Setting the mean nearest-neighbour distance of Cu3AsS4 (P-43m) through the biaxial strain in the (001) plane

At what biaxial strain in the (001) plane does the mean nearest-neighbour distance of Cu3AsS4 (P-43m) reach 2.303 Å, to within 0.001 Å? This is answered with a series of BEEF-vdW calculations in VASP. Calculations can be carried out only at -2.4, -1.6, -0.8 and 0 %, so any answer is restricted to these settings.

Starting at -1.6 % gives a value of 2.306 Å.

Because stretching a crystal usually moves its atoms apart and the current value is too high, the workflow selects -2.4 % as the next setting. It returns 2.301 Å.

The search ends without a match. Settings -2.4 % and -1.6 % are adjacent and bracket 2.303 Å, yet both results fall outside the tolerance. Of the two, -2.4 % comes closest with 2.301 Å, and linear interpolation places the target at roughly -2.08 %.